Among 11 crystals of space group Imm2, we seek a crystal whose minimum direct gap equals 0.604 eV to within 0.050 eV. Candidates are calculated one after the other with SCAN, using VASP 6.6.1. The structures used here are those obtained earlier by relaxation with PBEsol.

For all candidates the mean atomic mass is available in advance. It is listed below.

| candidate | mean atomic mass (u) |
|---|---|
| ZnCd2Hg2Te5 | 133 |
| SiGe | 50 |
| YScInN3 | 48 |
| Zr3Sn3N8 | 53 |
| ZnCd2Hg2Se5 | 109 |
| Al3AsPN | 33 |
| Si5Ge | 36 |
| Si4GeSn | 51 |
| Al2Ga2InSb5 | 92 |
| AlGaInSb3 | 96 |
| Y2Sc2AlPN4 | 38 |

For crystals of space group Imm2, previous calculations indicate that the minimum direct gap is mostly smaller where the mean atomic mass is higher. The candidates are selected on this basis.

Starting with AlGaInSb3, one obtains 0.306 eV.

This is too low, so a crystal with a lower mean atomic mass is taken next: Al2Ga2InSb5, with a mean atomic mass of 92 u. It gives 0.425 eV.

The result falls short of the target. The next candidate is therefore Si4GeSn, whose mean atomic mass is lower at 51 u. Its result is 0.514 eV.

The value lies below the target. Choosing a lower mean atomic mass, the next candidate is YScInN3 at 48 u, giving 1.965 eV.

This is too high, so a crystal with a higher mean atomic mass is taken next: SiGe, with a mean atomic mass of 50 u. It gives 0.592 eV.

With this result the search among the crystals is complete, after five runs.